**Finding the biaxial strain in the (100) plane that gives BaSrTi2O6 (P4/mmm) a chosen density**

Using CHGNet 0.3.0 in the chgnet package, we look for the biaxial strain in the (100) plane that brings the density of BaSrTi2O6 (P4/mmm) to 5.36 g/cm³, within 0.02 g/cm³. Only the settings -2.4, -1.2, 0, +1.2 and +2.4 % are available for runs.

A first calculation at −1.2 % yields 5.52 g/cm³.

The current value is too high. It is known that stretching a crystal usually lowers its density, so +1.2 % is the sensible next step. The run at +1.2 % gives 5.37 g/cm³.

This meets the target of 5.36 g/cm³ within the tolerance, so no further runs are needed.